For Al2CoNi (P4/mmm), we search for the biaxial strain in the (110) plane that gives a maximum atomic spin moment of 0.475 μB within 0.030 μB. The runs use PBE in VASP. Calculations are available only at -3.6, -2.4, -1.2 and 0 %.

We start at −2.4 %. This gives 0.272 μB. Too low so far. With one run, the way is unclear. We test −3.6 %, which gives 0.000 μB.

A straight line through the last two points meets the target near −1.5 %. We take −1.2 %, the nearest setting, which gives 0.488 μB. This is within the tolerance of the target, so the search stops.